**Finding the pressure that gives LaNbSe4 (P-4m2) the wanted mean nearest-neighbour distance**

So, for LaNbSe4 (P-4m2), we're looking for the pressure where the mean nearest-neighbour distance comes out at 2.739 Å, within 0.002 Å. Each run is a PBEsol calculation in GPAW 26.7.0. The runs available to us cover 0, 1.5, 3 and 4.5 GPa, and nothing in between.

We start at 0 GPa and get 2.750 Å. So far the result is too high. We know that pressure usually brings the atoms closer together. That points us to 3 GPa, which comes out at 2.727 Å.

From a linear estimate based on the last two runs, the target should be near 1.4 GPa, so the next run is at 1.5 GPa, the nearest available, giving 2.738 Å. Here the result is inside the tolerance, and the search is done after three runs.